**Selecting from sulfur-doped crystals by change in volume per atom**

The task is to find, among 14 sulfur-doped crystals, a crystal with a change in volume per atom of 4.692 %, within 0.200 %. Each candidate is calculated in turn with MACE-MPA-0+D3(BJ) in MACE. Earlier calculations give the distance to the site's neighbours of each candidate, listed below.

\begin{tabular}{lrrr}
\hline
candidate & crystal structure & defect & mean distance to neighbours (Å) \\
\hline
CsCl & rock salt & S-doped, cell of 32 atoms & 3.388 \\
CdI2 & P6\_3mc & S-doped, cell of 24 atoms & 2.569 \\
AlSe & P-6m2 & S-doped, cell of 32 atoms & 2.331 \\
Al2GaN3 & I4/mmm & S-doped, cell of 30 atoms & 2.260 \\
Zn3CdTeSe3 & Pmm2 & S-doped, cell of 32 atoms & 2.463 \\
Sc5AlN6 & P2/m & S-doped, cell of 24 atoms & 2.379 \\
Ga4TeSe3 & P3m1 & S-doped, cell of 32 atoms & 2.392 \\
GeO2 & I4\_1/amd & S-doped, cell of 30 atoms & 2.241 \\
YScAl2N4 & R-3m & S-doped, cell of 32 atoms & 2.403 \\
NaLiNb2Br12 & Pc & S-doped, cell of 32 atoms & 2.176 \\
WMoSe4 & Pmma & S-doped, cell of 24 atoms & 2.417 \\
MoSe2 & P6\_3/mmc & S-doped, cell of 24 atoms & 2.416 \\
Al2PN & R3m & S-doped, cell of 28 atoms & 2.413 \\
Mg2VO3 & Immm & S-doped, cell of 36 atoms & 2.349 \\
\hline
\end{tabular}

For sulfur-doped crystals, earlier results suggest a simple guide: a larger distance to the site's neighbours usually comes with a smaller change in volume per atom.

The first candidate is S-doped Al2PN, with a change in volume per atom of 5.038 %.

We need to come down, so we try a larger distance to the site's neighbours: S-doped Zn3CdTeSe3 at 2.463 Å, which gives -0.868 %.

We need to go up, so we try a smaller distance to the site's neighbours: S-doped MoSe2 at 2.416 Å, which gives -0.738 %.

After three runs, the search ends without a match. Judging by the results so far and the rule that guided the search, the crystal we want should have a distance to the site's neighbours between 2.413 Å and 2.416 Å, but none of the untried candidates falls in that range. The closest result came from S-doped Al2PN, at 5.038 %.